Which of these 10 phosphorus-doped crystals that contain nitrogen has a gap between filled and empty levels of 0.738 eV, within 0.100 eV? We calculate the gap between filled and empty levels one candidate at a time, using PBE in Quantum ESPRESSO.

From earlier calculations, the distance to the site's neighbours of every candidate is known. It is listed below.

| candidate | crystal structure | defect | mean distance to neighbours (Å) |
|---|---|---|---|
| YN | rock salt | P-doped, cell of 32 atoms | 2.6153 |
| AlGa4InN6 | P3m1 | P-doped, cell of 48 atoms | 2.2116 |
| NaNO3 | R32 | P-doped, cell of 45 atoms | 1.4939 |
| GaInN2 | P3m1 | P-doped, cell of 36 atoms | 2.3509 |
| Li2CN2 | I4/mmm | P-doped, cell of 45 atoms | 1.6464 |
| GaAlN2 | R3m | P-doped, cell of 28 atoms | 2.2252 |
| Al2GaN3 | P3m1 | P-doped, cell of 48 atoms | 2.1856 |
| GaN | zinc blende | P-doped, cell of 32 atoms | 2.2356 |
| Na2LiC3N3O3 | Cm | P-doped, cell of 36 atoms | 1.6078 |
| In4AsN3 | P-43m | P-doped, cell of 32 atoms | 2.5685 |

Earlier results for phosphorus-doped crystals that contain nitrogen show that a larger distance to the site's neighbours mostly goes with a smaller gap between filled and empty levels. This guides the choice.

1. The first run is on P-doped Al2GaN3. It gives 1.701 eV.
2. Too high, so we look for a larger distance to the site's neighbours. P-doped In4AsN3 has 2.5685 Å. It gives 0.000 eV.
3. By a straight line through the last two results, the target lies near 2.4024 Å in distance to the site's neighbours. P-doped GaInN2 is closest at 2.3509 Å. It gives 0.000 eV.
4. Too low. We choose P-doped AlGa4InN6, with a smaller distance to the site's neighbours of 2.2116 Å. It gives 0.773 eV.

That matches the target of 0.738 eV. This is the crystal sought.